The task is to find, among 10 crystals that contain boron, one whose longitudinal speed of sound is 10.2 km/s to within 0.2 km/s. Each candidate is calculated in turn with r2SCAN in the unnamed plane-wave code.

For each candidate, the mean atomic mass is known in advance. It is listed here.

| candidate | mean atomic mass (u) |
|---|---|
| ZrB2 (P6/mmm) | 38 |
| AlIn2BP4 (Cm) | 49 |
| Ta2VB6 (R-3m) | 53 |
| Zr2RuB (P6_3/mmc) | 74 |
| AlB2SbAs2 (P3m1) | 53 |
| In3BAs2P2 (R3m) | 71 |
| TiB (I4_1/amd) | 29 |
| TaBO4 (I4_1/amd) | 43 |
| VWB4 (Pmma) | 46 |
| AlB2SbP2 (P3m1) | 39 |

We can be guided by a trend seen before in crystals that contain boron: those with a higher mean atomic mass mostly have a lower longitudinal speed of sound.

For the first candidate, ZrB2, we obtain a longitudinal speed of sound of 9.6 km/s. The value falls short, which points to a crystal with a lower mean atomic mass. For TiB (mean atomic mass 29 u) the calculation yields 10.3 km/s. That matches the target of 10.2 km/s, and the search is complete.